We determine the biaxial strain in the (001) plane for which the density of BaAl4 (I4/mmm) comes to 3.551 g/cm³, within 0.009 g/cm³, by a sequence of calculations with LDA in VASP. At settings other than 0, +1.5, +3 and +4.5 %, no runs could be done.

The search begins at 0 %, where the result is 3.618 g/cm³.

It is known that stretching a crystal usually lowers its density. With the current value too high, the search therefore moves to +1.5 %, where the result is 3.546 g/cm³.

This result is close enough to the target of 3.551 g/cm³, so the search stops here, after two runs in total.

A value of exactly 3.551 g/cm³ corresponds, by interpolation, to about +1.40 %.